The goal here is to find, among 9 crystals of space group Fm-3m, one with a transverse speed of sound of 2.171 km/s, within 0.070 km/s. Candidates were calculated one after another with PET-OMat-S in UPET 0.3.1.

Previous calculations already provide the mean nearest-neighbour distance for all candidates. They are collected in the table.

| candidate | mean nearest-neighbour distance (Å) |
|---|---|
| Cs2NaInF6 | 2.37 |
| AuPt7 | 2.82 |
| AgPt7 | 2.81 |
| ZrHf6TiN8 | 2.24 |
| NiCu7 | 2.54 |
| Co7Pt | 2.54 |
| Sc6InSnC2 | 2.46 |
| Cu7Ge | 2.59 |
| CuPt7 | 2.78 |

The choice is guided by earlier results for crystals of space group Fm-3m. In these, crystals with a larger mean nearest-neighbour distance mostly have a lower transverse speed of sound. First in line is AgPt7. Its transverse speed of sound is 1.691 km/s. The value falls short, which points to a crystal with a smaller mean nearest-neighbour distance. Next is CuPt7 (2.78 Å), giving 1.677 km/s. The result for CuPt7 moved away from the target, against the rule of thumb, so the mean nearest-neighbour distance is not all that matters. The search continues. Since the value is too low, the next candidate should have a smaller mean nearest-neighbour distance. That is Cu7Ge, at 2.59 Å, and it yields 2.167 km/s. This crystal meets the target of 2.171 km/s and is the one we wanted. The search took three runs.